Among 11 crystals that contain carbon, we look for one with a Young's modulus of 157.3 GPa within 10.0 GPa, calculating candidates one at a time with PET-MAD-S 1.6 in UPET 0.3.1.

From earlier calculations, the candidates have the following formation energies.

```
candidate            formation energy (eV/atom)
NbVC2 (P4/mmm)                          −0.5747
TaW3CN3 (P3m1)                          −0.4117
Ta2Nb2Mo2C3 (C2/m)                      −0.4844
Ca3Hf3Ge2C2 (P-4m2)                     −0.3486
ZnCN2 (R-3m)                            −0.1671
Mg2Ge2SeC2S (Fmm2)                      −0.0860
Y2CF (R-3m)                             −1.7992
HfTi5CN5 (Cm)                           −1.8456
Ta3NbC4 (I4/mmm)                        −0.7277
Ta5MoC6 (P-3m1)                         −0.5955
Si3Ge3C (Cm)                             0.2246
```

Earlier results for crystals that contain carbon show that those with a higher formation energy mostly have a lower Young's modulus, which guides the choice. For the first candidate, NbVC2, the Young's modulus is 381.9 GPa. Since the result is too high, we turn to a higher formation energy and take Si3Ge3C (0.2246 eV/atom). It gives 154.0 GPa. This result is within tolerance of the target, so this is the crystal sought.